### Which biaxial strain in the (0001) plane gives ZrHfSe2S2 (P3m1) the band gap we want?

The task is to find the biaxial strain in the (0001) plane at which ZrHfSe2S2 (P3m1) has a band gap of 1.202 eV, within 0.020 eV, using GLLB-SC calculations in GPAW. Structural relaxation was done beforehand, with PBE+D3(BJ). Runs are possible at -1.2, 0, +1.2 and +2.4 %, and at no other settings.

Starting at −1.2 %, the calculation gives 0.915 eV. A shortfall at the very edge of the range tells us where not to look. The search therefore continues on the one remaining side with 0 %, which returns 1.197 eV. That is within the tolerance, so the search ends after two runs.